I now ask what biaxial strain in its plane brings the minimum direct gap of W2SeS3 (single layer) to 1.59 eV, allowing a tolerance of 0.02 eV. To find out, I carried out a series of LDA calculations in PySCF 2.15.1. The crystal structures used here had previously been relaxed with PBE. The available data are limited to the settings 0, +1, +2 and +4 %.

At 0 %, the starting point, the result is 1.79 eV.

I began at one end of the range of settings, and the result there was too high. All remaining candidates lie on the opposite side, so the second run uses +1 %. It gives 1.66 eV.

On a linear estimate from the last two runs, the target lies at about +1.5 %. The next run was therefore at +2 %, which is as close as the settings allow, and it gives 1.54 eV.

I have to conclude that none of the available settings is within the tolerance. The results for the neighbours +1 % and +2 % bracket the target of 1.59 eV. Of these, +2 % comes closest, giving 1.54 eV. A straight line through the two results would meet the target at roughly +1.6 %.